Goal: a minimum direct gap of 1.7 eV, within 0.1 eV, among 10 crystals that contain tellurium. Candidates are run singly with WC in SIESTA 5.4.2. Geometries come from an earlier relaxation with r2SCAN.

The table gives the known mean atomic mass of every candidate.

| candidate | structure | mean atomic mass (u) |
|---|---|---|
| Zn5Te4Se | R3m | 91.6 |
| Mg3ZnTe4 | Cmmm | 81.1 |
| Cd5Te3Se2 | Cm | 110.3 |
| MgZn4Te5 | R3m | 92.4 |
| Zn5Te3Se2 | Cm | 86.8 |
| Mg4TeSe3 | P3m1 | 57.7 |
| SnPb2Te2Se | P-3m1 | 144.5 |
| Mg2Hg2Te3S | Pmm2 | 108.1 |
| Zn6Te3Se2S | P3m1 | 80.4 |
| Zn4TeSe3 | P3m1 | 78.3 |

The choice is guided by earlier results for crystals that contain tellurium: where the mean atomic mass is higher, the minimum direct gap is mostly smaller.

The first candidate is Mg2Hg2Te3S, with a minimum direct gap of 0.5 eV. Mg4TeSe3 follows, chosen for its lower mean atomic mass of 57.7 u. Result: 1.7 eV. With this result inside the tolerance, this crystal is the answer. The search ends.